At which strain along [100] under uniaxial stress does the volume per atom of B3PN2 (Imm2) reach 7.60 Å³, within 0.01 Å³? This is answered with PET-OMAD-S calculations in UPET. The accessible settings are limited to -1.6, -0.8, 0, +0.8 and +1.6 %, and no intermediate values can be run.

At +1.6 %, the first run gives 7.71 Å³.

Because stretching a crystal usually gives it more volume, a value that is too high indicates which side to search next. The choice is +0.8 %, giving 7.66 Å³.

From a linear estimate through the last two runs, the target lies near −0.16 %. The run at 0 %, the closest available, gives 7.62 Å³.

A run further on, at −1.6 %, follows because the last step went the right way but stopped short. It gives 7.55 Å³.

The last two runs, joined by a straight line, put the target near −0.46 %. −0.8 % is the closest available setting and gives 7.59 Å³.

Here the result falls within the tolerance, which concludes the search.